## Search over thickness of a film with (110) faces for a prescribed minimum direct gap of GaP (zinc blende)

Objective: find the thickness of a film with (110) faces at which the minimum direct gap of GaP (zinc blende) reaches 1.714 eV within 0.020 eV. Each run is a PBEsol calculation in VASP 6.6.1. Runs are available only at the following settings: 3.8, 7.7, 11.5 and 15.4 Å.

Run 1, at 11.5 Å: 1.636 eV. Result too low. To establish the direction, the next run is at 15.4 Å: 1.607 eV. Since the last step increased the deviation, the search moves to 7.7 Å, on the other side. It gives 1.711 eV. This is within the tolerance, and the search ends.